Finding the share of P replaced by As for a target maximum zone-centre vibration frequency in Al2In2SbP3 (Amm2)

We look for the share of P replaced by As at which Al2In2SbP3 (Amm2) has a maximum zone-centre vibration frequency of 356.6 cm⁻¹. A deviation of up to 4.0 cm⁻¹ is accepted. The calculations use PBEsol in VASP 6.6.1. Runs can be carried out at 0, 33.3, 66.7 and 100 % and at no other settings.

The first setting tried is 33.3 %. The calculation gives 401.1 cm⁻¹. The value so far is too high. The direction of change is not yet known. A run at 0 % is made to find it. It gives 412.8 cm⁻¹.

That step led away from the target. The next setting, 100 %, lies on the other side. It yields 341.9 cm⁻¹. A straight line through the two latest runs suggests about 79 %. The run is made at 66.7 %, the closest available setting. It gives 355.7 cm⁻¹. The result falls inside the tolerance. The search is complete.